In this example, runs with PET-OMat-S in UPET are made at different settings of share of W replaced by Cr until the volume per atom of TaWN2 (P-6m2) lies within 0.05 Å³ of 10.21 Å³. Calculations are available only at the following settings: 0, 25, 50, 75 and 100 %.

The search starts at 0 %. The result there is 10.69 Å³.

An extreme setting was used first, and the value it produced is above the target. Because no setting lies further out, the search proceeds inward to 50 %, which gives 10.20 Å³.

The target is reached within the tolerance after two runs, and the search ends here.

If the runs are interpolated, the setting that gives exactly 10.21 Å³ is about 49.0 %.